At which pressure does the minimum direct gap of ZnS (zinc blende) reach 2.85 eV, within 0.02 eV? I answered this with r2SCAN calculations in Quantum ESPRESSO. I used structures that had already been relaxed with PBEsol. Runs are possible at 0, 2.5, 5, 7.5 and 10 GPa and at no other settings.

The first run, at 10 GPa, gives 3.20 eV.

The next run uses 7.5 GPa and gives 3.10 eV. I chose it because the first run, made at the extreme setting, gave a result that was too high, so only settings on one side were left.

Right direction, not far enough yet. Next is 5 GPa, giving 2.99 eV.

A straight line through the last two runs reaches the target at about 1.8 GPa. The nearest setting available is 2.5 GPa, which gives 2.86 eV.

That is close enough to 2.85 eV, so I ended the search here.